### On the choice of share of Ag replaced by Na for a specified band gap in LiAgS (half-Heusler)

For LiAgS (half-Heusler), the share of Ag replaced by Na is sought at which the band gap equals 0.519 eV within a tolerance of 0.100 eV. The calculations use PBE in VASP. At settings other than 0, 25, 50, 75 and 100 %, no runs could be done.

The first run, at 50 %, gives 1.610 eV. This value is too high. Since a single run does not indicate in which direction to proceed, a second run is made at 100 %. It gives 3.092 eV. The change moved the result away from the target, so the setting is taken to the other side, to 25 %. This gives 1.077 eV. A straight line through the last two runs reaches the target at about 4 %. The nearest available setting is 0 %, which gives 0.519 eV. The deviation from the target is now within the tolerance, and the search is concluded.